This section seeks the shear strain between [110] and [001] at which TaCo2Ir (P4/mmm) attains a maximum zone-centre phonon frequency without LO shift of 234 cm⁻¹, to within 1 cm⁻¹, using PBE as implemented in the unnamed code. Calculations are available only at 0, +1.12, +2.25 and +3.38 %, so the answer can be given only in terms of these settings.

The search begins at +2.25 %, where the calculation yields 241 cm⁻¹.

Since the result is too high and the direction of change is not yet known, a second run is carried out at +1.12 %, which yields 235 cm⁻¹. This lies within the tolerance of the target, and the search therefore ends here.